The question here is which of 13 crystals that contain silver has a maximum zone-centre phonon frequency without LO shift of 187.18 cm⁻¹, to within 4.00 cm⁻¹. We calculate the maximum zone-centre phonon frequency without LO shift for one candidate at a time with PET-OMAD-S in UPET 0.3.1.

We already have the mean atomic mass for all the candidates. It is given in the table below.

```
candidate      structure  mean atomic mass (u)
Cu3Ag3SnSb          Pmm2                 94.34
AlCu2Ag2            I4mm                 73.96
ScCdAg2          Heusler                 93.28
Na2AgSn            F-43m                 68.14
Ag3PdSn4            P2/m                113.11
BaZrAg2Sb4          P4mm                116.42
MgAgP       half-Heusler                 54.38
Ba2Ag2CS           P-6m2                 89.08
Ag2PdSn             Pmmn                110.22
AgW2                Fmmm                158.52
Zr4CuAg             C2/m                 89.39
Li4AlAgSn2          C2/m                 50.00
SrAgP           P6_3/mmc                 75.49
```

Among crystals that contain silver, a higher mean atomic mass has mostly gone with a lower maximum zone-centre phonon frequency without LO shift in earlier results. We use this to choose the next candidate.

Starting with AgW2, the result is 182.37 cm⁻¹.

Since the value is too low, a crystal with a lower mean atomic mass comes next. That is BaZrAg2Sb4, at 116.42 u, and it yields 162.38 cm⁻¹.

With BaZrAg2Sb4, the result moves further from the target rather than closer, so the mean atomic mass alone cannot guide the search. We keep going. Since the value is too low, a crystal with a lower mean atomic mass comes next. That is Ag2PdSn, at 110.22 u, and it yields 180.13 cm⁻¹.

The result is too low. Choosing a lower mean atomic mass, we take ScCdAg2, whose mean atomic mass is 93.28 u, and get 205.40 cm⁻¹.

Since the value is too high, a crystal with a higher mean atomic mass comes next. That is Cu3Ag3SnSb, at 94.34 u, and it yields 189.79 cm⁻¹.

That matches the target of 187.18 cm⁻¹, and the search stops after five runs.